We search 9 crystals that contain cobalt for a formation energy of -0.3408 eV/atom, within 0.0300 eV/atom, with one PBEsol calculation in GPAW per candidate. Values of mean nearest-neighbour distance for all candidates, taken from earlier calculations, are as follows.

| candidate | mean nearest-neighbour distance (Å) |
|---|---|
| In2CoAu4Sn (Pmm2) | 2.74 |
| Al2Co (CdI2 type) | 2.44 |
| Al3Co2Ir (P4/mmm) | 2.49 |
| TiZn2Co (Heusler) | 2.55 |
| FeCo (R-3m) | 2.48 |
| CoPtSiGe (P2_1) | 2.35 |
| Mn3GaCo3Pb (P4mm) | 2.50 |
| CoRuSi4 (R-3m) | 2.31 |
| Co5O8 (F-43m) | 1.86 |

Since earlier results for crystals that contain cobalt show that a larger mean nearest-neighbour distance mostly goes with a higher formation energy, the choice follows this trend.

For the first candidate, CoRuSi4, the formation energy is -0.4332 eV/atom.

This is too low, so a crystal with a larger mean nearest-neighbour distance follows: CoPtSiGe (2.35 Å), which gives -0.3592 eV/atom.

The search therefore ends here, with this crystal as the one sought.